**In search of the right strain along [001] under uniaxial stress: the volume per atom of CdSe (zinc blende)**

Calculations with PBEsol, performed in GPAW 26.7.0, are used to locate the strain along [001] under uniaxial stress at which CdSe (zinc blende) has a volume per atom of 27.93 Å³, within 0.01 Å³. Within this study, a crystal can be computed at -2.4, -1.6, -0.8 and 0 % only.

An initial run is made at 0 %, and it gives 28.00 Å³. It is well established that stretching a crystal usually gives it more volume. As the current result was too high, the setting -1.6 % was the sensible next choice, and it returned 27.93 Å³. That is close enough to the target of 27.93 Å³, so the search stops after two runs.